### Finding the share of S replaced by Se that gives Na3SbS4 (I-43m) a chosen density

Calculations with r2SCAN in the unnamed plane-wave code are used to find the share of S replaced by Se at which Na3SbS4 (I-43m) has a density of 3.73 g/cm³, to within 0.06 g/cm³. The choice is limited to 0, 25, 50, 75 and 100 %, because runs were possible only at these settings.

The first run, at 25 %, gives 3.16 g/cm³. Because the value is too low and one run gives no direction, a second calculation is done at 50 %. The result is 3.42 g/cm³. A linear estimate based on the last two runs points to about 80 %. We therefore run at 75 %, the closest available setting, and obtain 3.70 g/cm³. This meets the target within the tolerance, which ended the search.